Among 13 crystals that contain oxygen, one with a longitudinal speed of sound of 6.8 km/s to within 0.1 km/s is sought. Each candidate in turn is calculated with MACE-MPA-0+D3(BJ) in MACE. Below, each candidate is listed with its mean atomic mass, which is already known.

```
candidate     structure  mean atomic mass (u)
ZnCdGeO4           Pmma                 44.92
NaTaO3              R-3                 50.39
Li2NbBiO6           R-3                 41.18
LaTi2AgO6        P4/mmm                 43.85
LaTaSi2O8         I-4m2                 42.00
RbScHf2O6          Amm2                 58.34
Lu4S5O               C2                 87.62
ScAgPt3O8           R3m                 66.62
AlGaIn2O6         P-3m1                 42.23
SrLi2TaNbO7      P4/mmm                 40.61
MgSiO3              R32                 20.08
Zn2AlGa2InO8       C2/m                 38.57
LaAlCu2O4          C2/m                 44.62
```

The choice of candidates rests on earlier results for crystals that contain oxygen: in these, a higher mean atomic mass usually comes with a lower longitudinal speed of sound.

MgSiO3 is taken first, with a result of 10.0 km/s. The value exceeds the target, so the search moves to a higher mean atomic mass, taking NaTaO3 (50.39 u). Its result is 4.7 km/s. The last two results, joined by a straight line, point to a mean atomic mass of about 38.38 u. The next candidate is Zn2AlGa2InO8, whose mean atomic mass of 38.57 u comes closest, and it gives 6.8 km/s. The result agrees with 6.8 km/s within the tolerance, which identifies this crystal as the one sought.